Here are 11 crystals that contain gallium. We want one whose band gap comes to 2.16 eV, within 0.05 eV. Candidates are calculated one after another with G0W0@PBEsol in VASP. The crystal structures were relaxed beforehand with PBE+D3(BJ).

The mean atomic mass of each candidate is known in advance, as the table shows:

```
candidate  structure  mean atomic mass (u)
Ga3InSe4        P3m1                  80.0
GaSe           P-6m2                  74.3
GaInSe2          R3m                  85.6
AlGaO3           R3m                  28.9
GaInSe2        P-6m2                  85.6
GaInS2         P-6m2                  62.2
GaS              R3m                  50.9
Ga4SeS3         P3m1                  56.8
Ga3InSe3S       P3m1                  74.1
GaS         P6_3/mmc                  50.9
Ga4TeSe3        P3m1                  80.4
```

For crystals that contain gallium, the mean atomic mass and the band gap tend to move in opposite directions. Earlier results show that a higher mean atomic mass mostly means a smaller band gap. The search follows that hint. We start with GaS (P6_3/mmc). The calculation gives 2.36 eV. That is too high, so the next candidate should have a higher mean atomic mass. The choice is Ga4SeS3, whose mean atomic mass is 56.8 u. It gives 2.19 eV. That result is close enough to the target of 2.16 eV. The search ends with this crystal.